We are looking for a crystal among 11 crystals of space group C2/c that contain carbon whose mean nearest-neighbour distance is 1.9850 Å to within 0.0300 Å. The mean nearest-neighbour distance is calculated for one candidate after another, using MACE-MPA-0 in MACE 0.3.16.

The mean atomic mass is already known for every candidate and is listed in the table below.

| candidate | mean atomic mass (u) |
|---|---|
| Ta3NbC4 | 85 |
| SrC2 | 37 |
| Ta3WC4 | 97 |
| CO2 | 15 |
| Y2C2N4O | 30 |
| NaLiC2 | 13 |
| ZrTa2C3 | 82 |
| Mn5C2 | 43 |
| K2CO3 | 23 |
| Ti3CN2 | 31 |
| Li2CO3 | 12 |

Our choice was guided by earlier results for crystals of space group C2/c that contain carbon, which show that those with a higher mean atomic mass mostly also have a larger mean nearest-neighbour distance.

The first candidate is CO2, and its mean nearest-neighbour distance comes out as 1.3814 Å. That is too low. The next candidate should have a higher mean atomic mass, so we choose ZrTa2C3, with 82 u, and obtain 2.2389 Å. We need to bring the value down, so the next crystal should have a lower mean atomic mass. We pick Mn5C2 (43 u) and get 1.9746 Å. So this is the crystal that was sought, and the search ends at this point.